Finding the pressure at which MgSnO2 (P4mm) reaches a target lattice parameter c

At what pressure is the lattice parameter c of MgSnO2 (P4mm) 4.125 Å, to within 0.030 Å? We find out with RPBE+D3 calculations in VASP 6.6.1. Runs are possible only at 0, 2, 4 and 8 GPa.

The first try uses 0 GPa and yields 4.485 Å. Because pressure usually shortens the lattice parameters, a value that is too high calls for a step toward 4 GPa. That run yields 4.130 Å. This meets the target of 4.125 Å within the tolerance, and the search stops.